## Substitution energy among copper-doped crystals

The task is to identify which of 10 copper-doped crystals has a substitution energy within 0.070 eV of 0.299 eV, calculating the substitution energy with r2SCAN in the unnamed plane-wave code for one candidate at a time.

The candidates and their distances to the site's neighbours, as obtained in earlier calculations, are as follows.

```
candidate    crystal structure                      defect  mean distance to neighbours (Å)
Ta2O5                     C2/c  Cu-doped, cell of 42 atoms                           1.9253
Co2Ni2Si7Ge               Fmm2  Cu-doped, cell of 24 atoms                           2.4112
CdTe                  wurtzite  Cu-doped, cell of 36 atoms                           2.6039
PtMo3                    Pm-3n  Cu-doped, cell of 32 atoms                           2.7353
CdHgTeS                    R3m  Cu-doped, cell of 28 atoms                           2.4748
Zn2Cd2HgS5                 R3m  Cu-doped, cell of 40 atoms                           2.3548
Ga5Ni                   I4/mcm  Cu-doped, cell of 24 atoms                           2.6088
AgAu7                    Fm-3m  Cu-doped, cell of 32 atoms                           2.8572
TaNi5                    F-43m  Cu-doped, cell of 24 atoms                           2.7437
NiPdSi                   P-62m  Cu-doped, cell of 27 atoms                           2.5433
```

For copper-doped crystals, earlier results indicate that the substitution energy is mostly lower where the distance to the site's neighbours is larger. The choice of candidates follows this trend.

The search begins with Cu-doped NiPdSi, which gives 1.787 eV.

The result exceeds the target. Moving to a larger distance to the site's neighbours, we take Cu-doped Ga5Ni (2.6088 Å), which gives 1.007 eV.

To bring the value down, Cu-doped TaNi5 is chosen for its larger distance to the site's neighbours of 2.7437 Å. It yields 0.032 eV.

Joining the last two results by a straight line gives a distance to the site's neighbours of roughly 2.7068 Å. Among those left, Cu-doped PtMo3 is nearest at 2.7353 Å. It yields 0.861 eV.

Based on the results so far and the search rule, the wanted crystal should have a distance to the site's neighbours between 2.7353 Å and 2.7437 Å. None of the untried candidates lies in this range. The closest result was that of Cu-doped TaNi5, at 0.032 eV.